Searching sheets that contain sulfur for the desired effective hole mass

The aim here is to find which of 13 sheets that contain sulfur has an effective hole mass of 0.710 mₑ within 0.090 mₑ, calculating the effective hole mass with PBE+D3(BJ) in VASP for one candidate at a time.

The table below lists the band gap of each candidate, as known from earlier calculations.

| candidate | form | band gap (eV) |
|---|---|---|
| Sb6Te6Se2S | single layer | 0.866 |
| ZrHf2TiS8 | single layer | 0.625 |
| VReTeS3 | single layer | 0.887 |
| WS2 | 3 layers | 1.154 |
| AlInS3 | 2 layers | 1.154 |
| HfS3 | 2 layers | 1.031 |
| InS | 5 layers | 1.339 |
| Zr3Se2S4 | 2 layers | 0.619 |
| ZrHf2Ti2S10 | single layer | 0.592 |
| MoS2 | single layer | 1.786 |
| Al2SeS | single layer | 2.069 |
| GaIn5Se5S | single layer | 1.659 |
| SiPbCS | 2 layers | 0.366 |

The choice of candidates was guided by a trend seen earlier for sheets that contain sulfur: where the band gap is larger, the effective hole mass is mostly larger as well. The search begins with SiPbCS, which gives an effective hole mass of 0.459 mₑ. As the result falls short of the target, ZrHf2Ti2S10, with a larger band gap of 0.592 eV, is calculated next and gives 0.212 mₑ. With ZrHf2Ti2S10, the value moves away from the target rather than toward it, so the band gap cannot be the whole story. The search therefore continues. To raise the value, the search moves to a larger band gap and takes Sb6Te6Se2S (0.866 eV), which gives 0.311 mₑ. A straight line through the last two results puts the target at a band gap of about 1.970 eV. Of the candidates left, Al2SeS comes nearest, at 2.069 eV, and it gives 2.427 mₑ. To bring the value down, the search moves to a smaller band gap and takes AlInS3 (1.154 eV), which gives 0.517 mₑ. The value is too low, which points to a crystal with a larger band gap, and InS, whose band gap is 1.339 eV, yields 0.800 mₑ. After six runs, InS is found to meet the target of 0.710 mₑ, with 0.800 mₑ.